For Y2Ni12As7 (P-6), the biaxial strain in the (0001) plane was sought at which the mean nearest-neighbour distance equalled 2.408 Å to within 0.002 Å. The runs used PBE in VASP. Runs were possible only at the following settings: -1, 0, +1 and +2 %.

Starting at +1 %, the calculated value was 2.419 Å.

The current value was too high, and stretching a crystal usually moves its atoms apart. Accordingly, 0 % was chosen as the next setting. Its run gave 2.407 Å.

With the result within the tolerance around the target of 2.408 Å, the search was complete after two runs.

An interpolation between the runs placed the exact value of 2.408 Å at about +0.08 %.